### Search over biaxial strain in the (001) plane for a target mean nearest-neighbour distance in ScN (rock salt)

We search for the biaxial strain in the (001) plane at which the mean nearest-neighbour distance of ScN (rock salt) reaches 2.229 Å within 0.001 Å, computing each run with WC in SIESTA. We restrict the calculations to the settings 0, +0.75, +1.5 and +2.25 %, since the setup admits no others.

At 0 %, the first calculation yields 2.238 Å. The value from the first run is too high. That run used an extreme setting, so the search moves to the one side left open and tries +1.5 %. The result is 2.221 Å. Drawing a straight line through the last two results, we expect the target at about +0.79 %. The run at +0.75 %, the nearest setting, yields 2.229 Å. With this result inside the tolerance around the target of 2.229 Å, the search concludes after three runs.

The table below lists all runs described above, in the order in which we make them.

| strain (%) | mean nearest-neighbour distance (Å) |
|---|---|
| 0 | 2.238 |
| 1.5 | 2.221 |
| 0.75 | 2.229 |